**A screen of crystals of space group Pm-3m that contain hydrogen for a given transverse speed of sound**

Which of 14 crystals of space group Pm-3m that contain hydrogen has a transverse speed of sound of 2.44 km/s, within 0.09 km/s? We calculate the transverse speed of sound for one candidate at a time, with PET-OMAD-S in UPET. The known values of the mean atomic mass are these:

| candidate | mean atomic mass (u) |
|---|---|
| K4H3Cl | 24.36 |
| Lu3TiH8 | 48.40 |
| K4HF3 | 26.80 |
| CsK3H4 | 31.78 |
| Na4H3Cl | 16.30 |
| Na4H3I | 27.74 |
| Li4HCl3 | 16.89 |
| Li4H3Cl | 8.28 |
| LuTi3H8 | 27.22 |
| Na4HI3 | 59.21 |
| CsRb3H4 | 49.17 |
| Li4H3I | 19.71 |
| K4H3F | 22.30 |
| LiNi3H4 | 23.38 |

We choose the next candidate with a rule from earlier results. For crystals of space group Pm-3m that contain hydrogen, the transverse speed of sound is mostly lower when the mean atomic mass is higher.

1. First we calculate K4H3Cl. Its transverse speed of sound is 2.58 km/s.
2. This lies above the target. So we move to a higher mean atomic mass. K4HF3 has 26.80 u and gives 2.61 km/s.
3. The result for K4HF3 moved away from the target, against the rule of thumb. So the mean atomic mass is not all that counts. We continue the search. As the result is too high, Na4H3I is taken next, its mean atomic mass of 27.74 u being higher. The calculation gives 2.38 km/s.

This crystal meets the target of 2.44 km/s. The search ends after three runs.